Using LAMMPS 22 Jul 2025 with Tersoff, we search for the biaxial strain in the (0001) plane at which the density of SiGe3 (R-3m) equals 4.505 g/cm³, allowing 0.010 g/cm³. Runs can be performed at 0, +1, +2 and +3 %, but not at any intermediate setting.

Our first run is at 0 % and gives 4.655 g/cm³.

The result so far is too high. Since stretching a crystal usually lowers its density, we move to +2 %, which gives 4.510 g/cm³. The result falls within the tolerance, and no further runs are needed.